We searched for the strain along [0001] under uniaxial stress that brought the density of Zr3AlMo2N6 (P3m1) to 7.45 g/cm³, within 0.01 g/cm³, using PBEsol calculations performed with the unnamed code. The grid of settings comprised -3, -1.5, 0, +1.5 and +3 % only.

A first calculation was made at −1.5 % and gave 7.50 g/cm³. Because stretching a crystal usually lowers its density, and the result up to that point was too high, +1.5 % was chosen next. It gave 7.40 g/cm³. A linear estimate from the last two runs placed the target near 0.0 %, so the next run was made at 0 %, the closest available setting. It gave 7.45 g/cm³. With this result inside the tolerance, the search ended.

For reference, the runs were collected in the table below, arranged in the sequence in which they were made.

```json
[
  {"strain (%)": -1.5, "density (g/cm³)": 7.50},
  {"strain (%)": 1.5, "density (g/cm³)": 7.40},
  {"strain (%)": 0, "density (g/cm³)": 7.45}
]
```